**Finding a crystal with a chosen elastic constant C33 among crystals that contain indium**

This search looks among 10 crystals that contain indium for one whose elastic constant C33 is 242 GPa within 7 GPa, calculating candidates one by one with PET-MAD-S 1.6 in UPET. The table below gives the volume per atom of each candidate, taken from earlier calculations.

```
candidate           volume per atom (Å³)
CuInS2 (P-4m2)                    21.204
Al3GaIn2N6 (P3m1)                 12.225
VInC2 (R3m)                       13.914
InAlN2 (P-4m2)                    12.772
V2In4O7 (P-3m1)                   17.626
GaIn3Sb2As2 (P3m1)                30.113
InAgAu3 (P3m1)                    20.604
Ga5InSb4As2 (P3m1)                27.813
GaInSb2 (R-3m)                    25.779
Al2In3Sb3As2 (R3m)                29.925
```

Previous results for crystals that contain indium suggest that their elastic constant C33 mostly falls as the volume per atom rises, being lower where the volume per atom is larger. This relation guided which candidates were tried. The search starts with CuInS2, for which the elastic constant C33 is 86 GPa. With the result too low, the search moves to Al3GaIn2N6, whose volume per atom of 12.225 Å³ is smaller, and obtains 355 GPa. The straight line through the last two points reaches the target at a volume per atom near 15.997 Å³, and V2In4O7, whose volume per atom of 17.626 Å³ is closest among those left, yields 54 GPa. A straight line through the last two results puts the target at a volume per atom of about 14.253 Å³. Of the remaining candidates, VInC2 comes closest (13.914 Å³), and it gives 222 GPa. From the last two results, a linear estimate suggests a volume per atom of about 13.472 Å³. Among the remaining crystals, InAlN2 (12.772 Å³) lies nearest and gives 247 GPa. The search thus ends with this crystal as the one that was sought.